# Searching among crystals of two elements for a target minimum direct gap

Out of 12 crystals of two elements, we wanted the one whose minimum direct gap is 9.6 eV, give or take 0.2 eV. Each candidate was calculated in turn with GLLB-SC, using GPAW 26.7.0. The crystal structures themselves had been relaxed beforehand with a different method, PBE. The mean atomic mass of every candidate was known beforehand. Here it is:

```
candidate,mean atomic mass (u)
SrH2 (fluorite),29.88
GeO2 (Pnma),34.88
TiO2 (P6_222),26.62
NbN (I4_1md),53.46
WO3 (R-3c),57.96
AgI (zinc blende),117.39
B6Sb (R-3m),26.66
SiO2 (P6_422),20.03
AgBr (rock salt),93.89
ZnSb (Pbca),93.57
SnO2 (R32),50.24
AlAs (wurtzite),50.95
```

A helpful pattern from earlier work on crystals of two elements is that those with a higher mean atomic mass mostly have a smaller minimum direct gap. We can use that to decide which candidate to try.

1. The first candidate is AgBr, and its minimum direct gap comes out at 3.2 eV.
2. The value is too low. Going to a lower mean atomic mass leads to SiO2 at 20.03 u, which gives 9.7 eV.

This is close enough to the target of 9.6 eV, so the search ends here, after two runs.